This section asks which strain along [100] under uniaxial stress gives ZrHfTi2O8 (Cmm2) a density of 5.93 g/cm³, within 0.01 g/cm³. Each run is a PBEsol calculation in VASP 6.6.1. Runs can be carried out at -1, -0.5, 0, +0.5 and +1 % but not in between or beyond these settings.

At 0 %, the starting point, the result is 5.97 g/cm³. So far the value is too high. Since stretching a crystal usually lowers its density, the next run moves to the side that this points to, with +0.5 %, and gives 5.95 g/cm³.

A linear estimate from the last two results puts the target near +1.00 %. We therefore run at +1 %, the closest available setting, and obtain 5.93 g/cm³. With the result inside the tolerance around the target of 5.93 g/cm³, the search is complete.

The table below lists all of these runs in the order in which they were made.

| strain (%) | density (g/cm³) |
|---|---|
| 0 | 5.97 |
| 0.5 | 5.95 |
| 1 | 5.93 |